# Which of the crystals with the zinc-blende structure has the wanted effective electron mass

This entry records a search among 10 crystals with the zinc-blende structure for an effective electron mass of 0.05 mₑ, within 0.01 mₑ. I run PBE in FLEUR for one candidate at a time. The crystal structures were relaxed beforehand with r2SCAN, not with the method used here. Below is the band gap of each candidate, taken from earlier calculations.

```
candidate  band gap (eV)
AlAs                 1.5
AgI                  1.3
GaN                  1.8
CdTe                 0.7
AlP                  1.6
BAs                  1.2
BeTe                 2.0
CuI                  1.2
ZnTe                 1.2
GaAs                 0.5
```

I rely on a trend seen in earlier results for crystals with the zinc-blende structure: those with a larger band gap mostly have a larger effective electron mass. Starting with AlP, I obtain an effective electron mass of 0.33 mₑ. That is too high, so I take a crystal with a smaller band gap: CdTe, with 0.7 eV. It gives 0.06 mₑ. This is the crystal I was looking for.